Calculations with r2SCAN in VASP determine the biaxial strain in the (0001) plane at which RbBrO3 (R3m) has a minimum direct gap of 4.320 eV, to within 0.005 eV. Runs are available only at -1, -0.5, 0, +0.5 and +1 %.

The first run, at 0 %, gives 4.267 eV. This is below the target. To find which way to go, a second run follows at -0.5 %. It gives 4.236 eV.

By a linear estimate the target lies at about +0.85 %. The next run is at the nearest available setting, +1 %: 4.320 eV. The target is 4.320 eV, and this result is within tolerance. The search ends after three runs.